Question: at which thickness of a film with (110) faces does the band gap of CdSe (zinc blende) reach 1.36 eV, within 0.03 eV? Calculations with PBEsol in VASP answer it. Runs are possible only at the following settings: 4.3, 6.5, 8.6 and 10.8 Å.

Starting at 6.5 Å, the result is 1.46 eV. This is too high, and one run does not show which way to go. A second run at 8.6 Å gives 1.35 eV. The result is close enough to 1.36 eV, and the search is complete after two runs.